I want to find the share of In replaced by Al at which the mean nearest-neighbour distance of ScIn3O6 (R3) reaches 1.9250 Å, within 0.0100 Å, using PBEsol calculations in the unnamed plane-wave code. I can only run the calculations at 0, 33.3, 66.7 and 100 %.

I started at 100 % and got 1.8866 Å. My starting point was already at the end of the range, and the result there was too low. That leaves only one direction to go, so the next run was 66.7 %, which gave 1.9235 Å. This is within tolerance, so the search ends after two runs.